**Volume per atom of CsPbI2Cl (Pmmm) as a function of pressure, and where it meets the target**

The task was to find, by calculation with PBE in VASP, the pressure at which CsPbI2Cl (Pmmm) has a volume per atom of 43.203 Å³ within 0.400 Å³. I should say that runs are possible at 0, 1, 2, 3 and 4 GPa and at nothing in between.

At 0 GPa, the first calculation gave 45.728 Å³. Up to now the value is too high. It is known that pressure lowers the volume per atom. Following that, the search moves on to 1 GPa, where the result is 43.045 Å³.

That meets the target within the tolerance, so there was no need to go further. In all, the search used two runs. An interpolation between the runs suggests that exactly 43.203 Å³ would be reached near 0.94 GPa.